## Finding the share of Zr replaced by Hf that gives Zr3SiO8 (P-43m) a target mean nearest-neighbour distance

The target here is a mean nearest-neighbour distance of 1.9025 Å for Zr3SiO8 (P-43m), accepted within 0.0001 Å. Runs at different values of the share of Zr replaced by Hf are calculated with MACE-MPA-0+D3(BJ) in MACE until one meets it. Runs are available only at the following settings: 0, 16.7, 50, 83.3 and 100 %.

The first run, at 50 %, gives 1.9038 Å. The value so far is too high, but one run gives no direction. A second run at 16.7 % gives 1.9121 Å. That step was in the wrong direction, so the next run is placed on the opposite side, at 83.3 %. It gives 1.9025 Å. With this result inside the tolerance, the workflow stops, having used three runs in total.